Which of 12 crystals that contain thallium has an effective electron mass of 0.194 mₑ within 0.040 mₑ? To answer this, candidates were calculated one after another using PBEsol as implemented in SIESTA 5.4.2. The following table lists, for each candidate, the band gap established in earlier calculations.

```
candidate          structure  band gap (eV)
TaNbTl6Se8             P-43m           1.92
CsTlSn2Cl6            P4/mmm           0.55
TlBr               CsCl type           1.62
VTl3SeS3                 R3m           1.52
TlPbBr3     cubic perovskite           1.40
Na3TlF6                Fm-3m           3.45
AlTlAsP                   Cc           0.51
TlPO3                P-42_1c           3.33
NaTlGeF6               F-43m           4.81
Tl2SnCl6               Fm-3m           1.90
Tl3Cu5O4                  Cm           0.36
CaTlBr3     cubic perovskite           3.19
```

Earlier results for crystals that contain thallium show that those with a larger band gap mostly have a larger effective electron mass, and this trend was used to guide the choice of candidates.

1. The first calculation, for Tl2SnCl6, yields an effective electron mass of 0.385 mₑ.
2. Since the result is too high, a candidate with a smaller band gap was selected, namely TlPbBr3 (1.40 eV), which gives 0.180 mₑ.

This crystal meets the requirement, and no further candidates were examined.